Searching crystals of space group Pm-3m that contain selenium for a wanted band gap

Which of 11 crystals of space group Pm-3m that contain selenium has a band gap of 2.0 eV, within 0.1 eV? The band gap was calculated with HSE06@PBE in GPAW 26.7.0, one candidate at a time. Structures were relaxed with PBEsol first, and the properties were then calculated on those fixed structures with a different method. Below are the candidates with their mean atomic mass, a property known in advance.

<table>
<tr><th>candidate</th><th>mean atomic mass (u)</th></tr>
<tr><td>Ba4Se3O</td><td>100</td></tr>
<tr><td>Ba3PbSe4</td><td>117</td></tr>
<tr><td>Ca4SeO3</td><td>36</td></tr>
<tr><td>Mg4Se3S</td><td>46</td></tr>
<tr><td>Ba4SeO3</td><td>85</td></tr>
<tr><td>Ca4TeSe3</td><td>66</td></tr>
<tr><td>Sr3CaSe4</td><td>77</td></tr>
<tr><td>Na8Se3S</td><td>38</td></tr>
<tr><td>Pb4SeS3</td><td>125</td></tr>
<tr><td>Na8Se3O</td><td>36</td></tr>
<tr><td>Li8SeO3</td><td>15</td></tr>
</table>

For crystals of space group Pm-3m that contain selenium, previous calculations suggest a simple rule: where the mean atomic mass is higher, the band gap is mostly smaller. The next candidate is picked accordingly. Starting with Pb4SeS3, the calculated band gap is 0.6 eV. Too low, so we looked for a lower mean atomic mass. The choice is Sr3CaSe4, whose mean atomic mass is 77 u, and the result is 3.1 eV. The last two results, joined by a straight line, suggest a mean atomic mass of about 98 u. The nearest candidate still available is Ba4Se3O at 100 u. It gives 2.7 eV. The result lies above the target. We therefore moved to a higher mean atomic mass and tried Ba3PbSe4 (117 u), which gives 2.0 eV. So this is the crystal we were after, and no further candidates need checking.